## Screening crystals that contain sulfur for a given minimum direct gap

Which of the 8 crystals that contain sulfur has a minimum direct gap of 1.2 eV, to within 0.1 eV? Calculations with PBEsol in Quantum ESPRESSO answer this, taking one candidate at a time.

The formation energy of each candidate is known from earlier calculations and is listed below.

| candidate | formation energy (eV/atom) |
|---|---|
| NaLiS2 (P6_3/mmc) | −0.907 |
| KBiS2 (R-3m) | −0.838 |
| Ge2SnSe2S (P3m1) | −0.313 |
| Pb5Te2SeS2 (R3m) | −0.302 |
| LiLaSO (P4/nmm) | −2.529 |
| MgZn3S4 (R3m) | −0.962 |
| ScAuS2 (R-3m) | −1.205 |
| KHgS (C2/m) | −0.688 |

Among crystals that contain sulfur, a higher formation energy has in earlier results mostly gone with a smaller minimum direct gap. The choice of candidates follows this rule.

Starting with MgZn3S4, the calculated minimum direct gap is 2.2 eV. Since the value lies above the target, Pb5Te2SeS2 is chosen for its higher formation energy of −0.302 eV/atom. It yields 1.2 eV. This is the crystal sought. The search is complete after two runs.